A wanted electron affinity sought among films with (001) faces

Among 17 films with (001) faces, one with an electron affinity of 4.8 eV, within 0.2 eV, is sought. The electron affinity is calculated for one candidate after another with rSCAN in VASP. Prior to these calculations, the structures had been relaxed with r2SCAN. For each candidate, the band gap from earlier calculations is shown in the table.

```
candidate	crystal structure	film	band gap (eV)
CdCl2(001)	Pnnm	7.8 Å	3.44
CaCl2(001)	Pnnm	8.2 Å	5.81
LiScO2(001)	P4_12_12	8.2 Å	3.87
MgO(001)	rock salt	12.6 Å	4.29
Li4HN(001)	I4_1/a	9.8 Å	1.13
CsRb2I3(001)	–	12 Å, Rb at the surface	4.20
MgHf2O5(001)	Cmcm	10.4 Å	4.13
CsAg2I3(001)	–	12 Å, Ag at the surface	1.22
SrH2(001)	Pnma	7.2 Å	3.51
CsI(001)	–	12 Å, Cs at the surface	4.42
KHgSe(001)	C2/m	21.7 Å	1.00
SnO2(001)	Pbcn	10.5 Å	1.09
NaH(001)	rock salt	21.5 Å	3.68
Ag2CO3(001)	P2_1/m	14.8 Å	1.10
InCl(001)	Cmcm	6.7 Å	2.27
BaWO4(001)	I4_1/a	12.5 Å	4.98
GeO2(001)	P4_12_12	10.8 Å	2.72
```

For films with (001) faces, a larger band gap has mostly been found together with a smaller electron affinity. The next candidate is chosen on this basis.

The search starts with CaCl2(001), giving 1.7 eV.

As the value is too low, CdCl2(001) is calculated next, its band gap being smaller at 3.44 eV. The result is 4.7 eV.

The target value of 4.8 eV is reached with this crystal, after two runs in total.